# A search of films with (001) faces that contain oxygen for a specified electron affinity

The task was to identify which of 8 films with (001) faces that contain oxygen has an electron affinity of 5.562 eV within 0.200 eV. The electron affinity was computed successively for individual candidates with rSCAN in VASP 6.6.1. The crystal structures had previously been relaxed with r2SCAN.

As a starting point, the table below lists the band gap of each candidate as obtained in earlier calculations.

| candidate | crystal structure | film | band gap (eV) |
|---|---|---|---|
| MgO(001) | rock salt | 8.4 Å | 4.22 |
| GeO2(001) | P4_12_12 | 10.8 Å | 2.72 |
| BaWO4(001) | I4_1/a | 12.5 Å | 4.98 |
| Ag2CO3(001) | P2_1/m | 14.8 Å | 1.10 |
| MgHf2O5(001) | Cmcm | 5.2 Å | 3.79 |
| LiScO2(001) | P4_12_12 | 8.2 Å | 3.87 |
| SnO2(001) | Pbcn | 10.5 Å | 1.09 |
| AgReO4(001) | I4_1/a | 11.6 Å | 2.21 |

Earlier results establish a tendency within films with (001) faces that contain oxygen: those with a larger band gap mostly have a smaller electron affinity. The candidates were chosen with this in mind.

The search started with LiScO2(001), whose electron affinity comes out as 1.438 eV. The value lies below the target. The next candidate, Ag2CO3(001), has a smaller band gap of 1.10 eV and gives 5.450 eV. The result lies within the tolerance, and this crystal is therefore the one sought.